Calculations with PET-OMAD-S in UPET 0.3.1 were used to find the share of Mo replaced by Ta at which the distance to the site's neighbours of WMo3 (Immm) came to 2.7269 Å, to within 0.0040 Å. Runs were available for 0, 3.7, 6.67 and 16.67 %, and only for these.

The run at 6.67 % came first and yielded 2.7392 Å. Too high so far. The direction could not be told from one run, so a run at 3.7 % was added, which gave 2.7386 Å. The step had been in the right direction but too short. The next run, at 0 %, went further and gave 2.7162 Å. For the target of 2.7269 Å, the search stopped at the neighbouring settings 0 % and 3.7 %, whose results lay on opposite sides of it and outside the tolerance. Of these, 0 % came closer, with 2.7162 Å. A straight-line estimate between the two gave about 1.8 %.

The following table records every run in the order it was made.

```
share replaced (%)  mean distance to neighbours (Å)
6.67                                         2.7392
3.7                                          2.7386
0                                            2.7162
```